Using TPSS in VASP 6.6.1, we calculate the net spin moment per atom of 9 crystals that contain titanium, one at a time, until we find one at 0.19 μB within 0.01 μB. For each candidate, the volume per atom is already known from earlier calculations. The values are collected in the following table.

| candidate | structure | volume per atom (Å³) |
|---|---|---|
| TiTaCN | P-6m2 | 10.80 |
| TiCu3 | Cu3Au type | 13.11 |
| TiNbCrN3 | Imm2 | 9.88 |
| TiAu | CsCl type | 17.19 |
| HfTiTaNbO8 | Cmm2 | 11.93 |
| TiAg3 | Cu3Au type | 17.44 |
| TiCoNiIr | Pmmm | 12.46 |
| SrTi3O6 | R32 | 11.44 |
| TiNbVN3 | Imm2 | 9.89 |

When choosing among crystals that contain titanium, it helps that a larger volume per atom has mostly gone with a larger net spin moment per atom in earlier results for such crystals. We let this guide the search.

First up is TiAg3. Its net spin moment per atom is 0.54 μB.

The result is above the target. We therefore move to a smaller volume per atom and try SrTi3O6 (11.44 Å³), which gives 0.20 μB.

This is the crystal we were looking for.